The task is to find, among 9 crystals that contain zirconium, one with a density of 5.8 g/cm³, give or take 0.1 g/cm³. Each candidate is calculated in turn with PET-OMat-S in UPET.

Each candidate comes with a known mean atomic mass:

| candidate | structure | mean atomic mass (u) |
|---|---|---|
| ZrHfS4 | P-4m2 | 66 |
| CaZrMoO6 | P312 | 36 |
| Zr2HfTiN4 | P2/m | 58 |
| Zr3Al | Pm-3n | 75 |
| Zr3HfS8 | R-3m | 59 |
| ZrTi2NbSi4 | Cmmm | 49 |
| ZrSi5Ge3C3 | Pm | 40 |
| Zr5Si3 | P6_3/mcm | 68 |
| Zr2InTe3 | P-3m1 | 113 |

Earlier results for crystals that contain zirconium show a pattern. Those with a higher mean atomic mass mostly have a higher density. That helps steer the search. The first candidate is CaZrMoO6. Its density comes out at 4.3 g/cm³. The result is too low. The next pick is ZrHfS4, with a higher mean atomic mass of 66 u. It returns 5.3 g/cm³. The last two results define a straight line. It reaches the target at a mean atomic mass of roughly 81 u. Zr3Al, at 75 u, is the nearest candidate left, and it gives 5.9 g/cm³. That makes this crystal the answer. It took three runs to find it.